This protocol describes a search for the share of Co replaced by Ru at which the density of states near the Fermi level of CoSi2 (fluorite) equals 0.47 states/eV per atom within 0.01 states/eV per atom. All runs use PBEsol in VASP 6.6.1. No settings other than 0, 25, 50, 75 and 100 % can be used for a run.

At 100 %, the first calculation gives 0.63 states/eV per atom. Because the opening run was made at an extreme setting and already gave a value that is too high, the search can only move in one direction. We continue with 50 %, which yields 0.44 states/eV per atom. The target is enclosed by the runs at 50 % and 100 %. We therefore take 75 %, between the two, and obtain 0.51 states/eV per atom. Result of the search: no setting found. Neighbouring settings 50 % and 75 % give values on either side of the target of 0.47 states/eV per atom, and both are outside the tolerance. Closest setting: 50 %, at 0.44 states/eV per atom. Linear estimate for the target: about 61 %.